Among 11 crystals that contain gold, we looked for one with a density of 5.64 g/cm³, within 0.30 g/cm³. The density was calculated with PET-MAD-S 1.6 in UPET 0.3.1, candidate by candidate. The mean atomic mass was already known for every candidate. It is listed below.

```
candidate          mean atomic mass (u)
AuB3As3 (Pm)                      64.88
Ag2AuBi (F-43m)                  155.42
Ga2InAuSb4 (Pm)                  117.28
ScAuC (P6_3mc)                    84.65
CdAu4 (R-3m)                     180.06
Cu2Ag3AuSn2 (Pm)                 110.64
InAuS3 (C2/c)                     81.59
AuSn3 (P4/mmm)                   138.28
AuPtGe7Sn (P1)                   101.92
Cs2AuAsI6 (Fm-3m)                129.91
CdAuSn2 (P-3m1)                  136.70
```

Among crystals that contain gold, a higher mean atomic mass had mostly gone with a higher density in earlier results. We used this to choose.

The first candidate was Cu2Ag3AuSn2. Its density came out as 10.53 g/cm³. Above the target. A crystal with a lower mean atomic mass was needed. We took InAuS3 (81.59 u), which gave 6.11 g/cm³. Too high. The next candidate needed a lower mean atomic mass. AuB3As3 had 64.88 u and gave 5.84 g/cm³. This was the one. It met the target of 5.64 g/cm³, and the search ended after three runs.